This section describes how I searched for the share of S replaced by Te at which the mean nearest-neighbour distance of HfSnS4 (P2/m) equals 2.6115 Å within 0.0200 Å, with calculations at the r2SCAN+D3(BJ) level in VASP 6.6.1. Only 0, 25, 50, 75 and 100 % can be used as settings.

Starting at 75 %, I obtain 2.7208 Å. This is above the target, and a single run does not show which way to go, so I made a second run at 100 %. It gives 2.8912 Å. A straight line through the last two runs reaches the target at about 59 %. The nearest available setting is 50 %, which gives 2.6818 Å. A linear estimate from the last two points gives about 33 %, so I chose the nearest available setting, 25 %. This yields 2.5996 Å. The value is within the tolerance, so the search was complete after four runs.